## Which biaxial strain in the (0001) plane gives LaAlO3 (R-3c) the wanted mean nearest-neighbour distance

The task is to find the biaxial strain in the (0001) plane that brings the mean nearest-neighbour distance of LaAlO3 (R-3c) to 2.0153 Å within 0.0010 Å. I use PBEsol in Quantum ESPRESSO for each run. Runs are only possible at -0.5, 0, +0.5 and +1 %.

The first run, at 0 %, gives 2.0183 Å. With the value too high, I use the fact that stretching a crystal usually moves its atoms apart and pick -0.5 % next. This gives 2.0133 Å. No setting meets the tolerance. -0.5 % and 0 % are neighbours and bracket the target of 2.0153 Å, yet both miss it. I take -0.5 % as the closest, with 2.0133 Å, and note that linear interpolation puts the target at about -0.30 %.